Among 11 crystals of space group Pmmm that contain silicon we look for a crystal whose Debye temperature is 385 K to within 30 K. Each candidate is calculated separately with PET-OMAD-S, using UPET. The following table gives the known mean atomic mass of every candidate.

| candidate | mean atomic mass (u) |
|---|---|
| HfTi2NbSi4 | 60 |
| ZrWSi2 | 83 |
| TiSi3O8 | 22 |
| ZrTiSiGe | 60 |
| Si3GeO8 | 24 |
| Ti3TaSi2Ge2 | 66 |
| W2SiGeO8 | 50 |
| ZrTi7Si8 | 41 |
| Ti3NbSi2Ge2 | 55 |
| Hf2SiGe | 114 |
| ZrVSi2 | 50 |

For crystals of space group Pmmm that contain silicon, earlier results suggest that a higher mean atomic mass usually comes with a lower Debye temperature, so the choice follows that trend.

We start with HfTi2NbSi4, which gives 323 K. The value is too low. Moving to a lower mean atomic mass, we calculate Ti3NbSi2Ge2, whose mean atomic mass is 55 u, and obtain 365 K. Since this value is within the tolerance of the target, the crystal is the one sought, found after two runs.